Selecting from films with (100) faces by ionisation energy

There are 10 films with (100) faces to choose from. The aim is an ionisation energy of 4.528 eV, within 0.090 eV. Candidates are calculated one after the other with PBEsol in GPAW. The band gap of each candidate is known from earlier calculations. The values are listed below.

| candidate | crystal structure | film | band gap (eV) |
|---|---|---|---|
| Ga2InSbAs2(100) | Imm2 | 8.4 Å | 0.8 |
| BaClF(100) | P4/nmm | 10.9 Å | 5.0 |
| Zr3S2O4(100) | – | 8 Å, S at the surface | 1.3 |
| SiGe2(100) | C2/m | 5.9 Å, H-capped | 1.4 |
| MgGeN2(100) | Pna2_1 | 8.2 Å | 1.4 |
| SnO2(100) | P4_2/mnm | 4.8 Å | 1.8 |
| In2BSb3(100) | Imm2 | 8.4 Å | 0.2 |
| IrSbTe(100) | Pca2_1 | 16.0 Å | 0.2 |
| ZrSiGe2O8(100) | Cmmm | 9.3 Å | 1.0 |
| Mg10Zn3Sn2O15(100) | – | 13 Å, Sn at the surface | 0.9 |

Among films with (100) faces, a larger band gap mostly goes with a higher ionisation energy. We use this to guide the search.

1. The search starts with MgGeN2(100), which gives 4.921 eV.
2. The value is too high. A smaller band gap is called for, so ZrSiGe2O8(100) comes next (1.0 eV). The result is 6.927 eV.
3. The result for ZrSiGe2O8(100) moved away from the target, against the rule of thumb. The band gap is not all that counts. The search continues. We need to come down, so we try a smaller band gap: In2BSb3(100) at 0.2 eV, which gives 4.520 eV.

The search is complete after three runs. This is the crystal sought.